Screening of crystals that contain aluminium for a target minimum direct gap

The task is to find, among 9 crystals that contain aluminium, one with a minimum direct gap of 1.4 eV within 0.1 eV. Candidates are calculated one by one with WC in GPAW. The table gives the volume per atom of the candidates, known from earlier calculations.

```json
[
  {"candidate": "AlIn2Sb2P (I-4m2)", "volume per atom (Å³)": 29.3},
  {"candidate": "Al3AsP2 (I-4m2)", "volume per atom (Å³)": 21.3},
  {"candidate": "TaAlO4 (Cmmm)", "volume per atom (Å³)": 10.4},
  {"candidate": "AlGaB2As4 (P-42m)", "volume per atom (Å³)": 18.0},
  {"candidate": "GaAlSb2 (P-4m2)", "volume per atom (Å³)": 28.8},
  {"candidate": "AlPO4 (I-4)", "volume per atom (Å³)": 15.8},
  {"candidate": "AlGa2Sb3 (I-4m2)", "volume per atom (Å³)": 28.8},
  {"candidate": "Al3GaAs2P2 (P-4m2)", "volume per atom (Å³)": 21.7},
  {"candidate": "CaAl2S4 (spinel)", "volume per atom (Å³)": 20.8}
]
```

Earlier results for crystals that contain aluminium show that those with a larger volume per atom mostly have a smaller minimum direct gap. This guides the choice among the candidates.

The search starts with AlPO4, which gives 5.8 eV. Since the value lies above the target, AlIn2Sb2P is chosen next for its larger volume per atom of 29.3 Å³. It yields 0.2 eV. Since the value lies below the target, Al3GaAs2P2 is chosen next for its smaller volume per atom of 21.7 Å³. It yields 1.4 eV. This crystal meets the target of 1.4 eV within the tolerance and is the one that was looked for.